Tuning the lattice parameter a of Ga2O3 (R-3c) through the share of Ga replaced by Gd

Using r2SCANh in the unnamed code, we seek the share of Ga replaced by Gd for which the lattice parameter a of Ga2O3 (R-3c) comes to 5.21 Å, allowing a tolerance of 0.05 Å. Because the runs could be performed only at 0, 25, 50, 75 and 100 %, the search for the wanted value is restricted to these settings.

A first calculation at 0 % gives 4.97 Å. With the first run at a limit of the range and its value too low, the search could move in one direction only. It turned next to 50 %, and the result was 5.44 Å. From the last two runs, a linear estimate puts the target at roughly 26 %. At 25 %, the closest setting available, the result is 5.19 Å. The search ends at 25 %, where the result of 5.19 Å meets the target of 5.21 Å, after three runs.